Question: what biaxial strain in the (110) plane gives BeTe (zinc blende) a volume per atom of 23.79 Å³, within 0.09 Å³? The runs below use PET-MAD-S 1.6 as implemented in UPET 0.3.1. Available settings: 0, +1.2, +2.4 and +3.6 %. Calculations at other settings are not possible.

Starting at 0 %, I get 22.66 Å³. Result so far: too low. It is known that stretching a crystal usually gives it more volume, which points to +1.2 %. That run gives 23.08 Å³. From a straight line through the last two points, the target lies at roughly +3.2 %. I use +3.6 % and get 23.98 Å³. With the target between the values at +1.2 % and +3.6 %, I choose +2.4 % next. The result is 23.52 Å³. I stop here without a hit. The target, 23.79 Å³, falls between the results for the adjacent settings +2.4 % and +3.6 %, and neither result is close enough. I record +3.6 % as the closest, with 23.98 Å³, and a linear estimate of about +3.1 % for the point where 23.79 Å³ would be reached.